This search targets a band gap of 0.33 eV, within 0.03 eV, among 13 crystals that contain gallium. Each candidate is calculated separately with LDA in GPAW 26.7.0. Before the calculations, each crystal structure was relaxed with r2SCAN+D3(BJ). The following table gives the known mean atomic mass of every candidate.

| candidate | structure | mean atomic mass (u) |
|---|---|---|
| GaSe | P-6m2 | 74.35 |
| GaB2PN2 | P3m1 | 25.06 |
| Ga6Te2Se3S | Cm | 78.54 |
| GaInS2 | P6_3mc | 62.17 |
| Ga3In3Se4S2 | Cm | 77.80 |
| GaSb3Te2SeS3 | Cm | 86.54 |
| AlGa2InO6 | Cm | 37.72 |
| GaSe | P6_3mc | 74.35 |
| Ga4TeSe3 | Cm | 80.43 |
| Ga6Se5S | Cm | 70.44 |
| GaIn3S4 | Pm | 67.80 |
| NbGaTe2Se2 | P-6m2 | 95.96 |
| GaIn3Se4 | P3m1 | 91.26 |

The choice of the next candidate follows a trend seen in earlier results for crystals that contain gallium: a higher mean atomic mass mostly accompanies a smaller band gap.

The first candidate is GaIn3S4, with a band gap of 0.68 eV. Since the value lies above the target, we choose Ga4TeSe3, a crystal with a higher mean atomic mass (80.43 u). It returns 0.54 eV. To lower the result, the search moves to a higher mean atomic mass with GaIn3Se4 (91.26 u), which gives 0.17 eV. Linear estimation gives a mean atomic mass of about 86.58 u for the target. Among the candidates left, GaSb3Te2SeS3 lies nearest at 86.54 u, and its result is 0.33 eV. After four runs, this crystal is identified as the one sought.